Using GLLB-SC in GPAW, we search 12 crystals that contain zinc for one with a band gap of 4.7 eV, allowing a deviation of 0.1 eV. Candidates are calculated one at a time. Before these calculations, the structures had been relaxed with another method, PBEsol. The table below lists the mean atomic mass of each candidate, which is already known.

\begin{tabular}{lr}
\hline
candidate & mean atomic mass (u) \\
\hline
Zn2Pb2SeS3 (P3m1) & 90.04 \\
MgZn3S4 (Pmn2\_1) & 43.59 \\
MgZnSe2 (Fd-3m) & 61.91 \\
Zn3HgS4 (P3m1) & 65.62 \\
ZnBeS2 (R3m) & 34.63 \\
ZnSiO3 (Imm2) & 28.29 \\
ScZnAlC2 (P-4m2) & 32.27 \\
Mg2ZnCdS4 (Pm) & 44.33 \\
ZnGa2S4 (I-4) & 47.58 \\
MgZnHgTe3 (Imm2) & 112.18 \\
ZnCd3Se4 (Cm) & 89.81 \\
ZnSnSeS (R3m) & 73.78 \\
\hline
\end{tabular}

Earlier results for crystals that contain zinc show that those with a higher mean atomic mass mostly have a smaller band gap. We use this to guide the choice of the next candidate.

We begin with MgZnSe2. Its band gap comes out as 1.3 eV. The value lies below the target. We therefore choose a crystal with a lower mean atomic mass, namely ZnSiO3 (28.29 u), which gives 4.6 eV. That is close enough to 4.7 eV, and the search among the crystals is complete.